We want to find, among 13 crystals of space group P6/mmm that contain phosphorus, one whose density is 11.16 g/cm³ to within 0.20 g/cm³. Each candidate is calculated in turn with PBE in VASP.

For guidance, the table below gives the known mean atomic mass of each candidate.

```
candidate,mean atomic mass (u)
Al5P2,28
Sc3BP2,35
Sc2GaP3,42
In3PN2,67
Sb2P3H,56
W3Sn2P,137
GaIn3P2,79
Nb2P3,56
In3P,94
TlPS4,61
Ca2P,37
Ga2PN,46
PTe2,95
```

To pick candidates, we rely on what earlier results for crystals of space group P6/mmm that contain phosphorus show: those with a higher mean atomic mass mostly also have a higher density.

Starting with Ca2P, the density is 2.08 g/cm³.

Below target. A candidate with a higher mean atomic mass is taken: W3Sn2P, mean atomic mass = 137 u, giving 11.09 g/cm³.

This crystal therefore fulfils the search, which ends after two runs.